**Determination of the biaxial strain in the (001) plane that gives ScInCo6N2 (P4/mmm) a prescribed density of states near the Fermi level**

The aim is to establish the biaxial strain in the (001) plane for which the density of states near the Fermi level of ScInCo6N2 (P4/mmm) lies within 0.01 states/eV per atom of 0.64 states/eV per atom. To this end, runs at several settings were made with PBEsol in Quantum ESPRESSO. Calculations can be performed only at the following settings: -3, -2, -1 and 0 %.

A first calculation at −3 % yields 0.73 states/eV per atom.

The next run uses −1 % and gives 0.66 states/eV per atom. It was chosen because the first run, at a setting at one end of the range, had given a value that was too high, which left only settings on one side.

Drawing a straight line through the two most recent results, one expects the target at roughly −0.4 %. At 0 %, the nearest setting to this, the value is 0.64 states/eV per atom.

It agrees with the target of 0.64 states/eV per atom within the tolerance, which concludes the search.